## Searching crystals that contain iridium for a target density of states near the Fermi level

The search covers 15 crystals that contain iridium. The goal is a density of states near the Fermi level of 0.69 states/eV per atom, within 0.04 states/eV per atom. One by one, candidates get an r2SCAN calculation in the unnamed code. A separate method, PBEsol, was used earlier to relax the crystal structures. We already know the mean atomic mass of all candidates. Here it is.

\begin{tabular}{lrr}
\hline
candidate & structure & mean atomic mass (u) \\
\hline
Pt7Ir & Cmmm & 195 \\
Co3Rh2Ir & Cm & 96 \\
TiCoIr2 & P4mm & 123 \\
Sr2IrO4 & I4/mmm & 62 \\
TiCoIr & Imma & 100 \\
NiCu2Ir & Cm & 95 \\
LaIrP & I4\_1md & 121 \\
TiTaIr2 & P4/mmm & 153 \\
ZnAlIr4B4 & C2/m & 90 \\
RhIr3 & C2/m & 170 \\
IrMo & P-3m1 & 144 \\
CuAgIr & P3m1 & 121 \\
Al4NiIr2Ru & R-3m & 82 \\
RhIrO4 & Cmmm & 60 \\
Ni3IrSi3Ge & Pm & 66 \\
\hline
\end{tabular}

The choice follows a trend seen in earlier results for crystals that contain iridium. In these crystals, the density of states near the Fermi level mostly rises with the mean atomic mass. A higher mean atomic mass usually means a higher density of states near the Fermi level.

1. LaIrP comes first. It gives 0.55 states/eV per atom.
2. That is too low. So the next crystal should have a higher mean atomic mass. We pick IrMo, with 144 u. It gives 0.72 states/eV per atom.

That is close enough to 0.69 states/eV per atom. The search among the crystals ends here.